We ask at which share of O replaced by S the mean nearest-neighbour distance of SiGeO4 (I-4) reaches 1.7287 Å, within 0.0300 Å. We answer this with r2SCAN calculations in VASP. Calculations are available only at 0, 25, 50, 75 and 100 %.

We start at 50 %. This gives 1.8204 Å.

This value is too high. One run does not show the direction, so we try 25 %. It gives 1.7279 Å.

The target is met at 25 %, with 1.7279 Å. The search used two runs in total.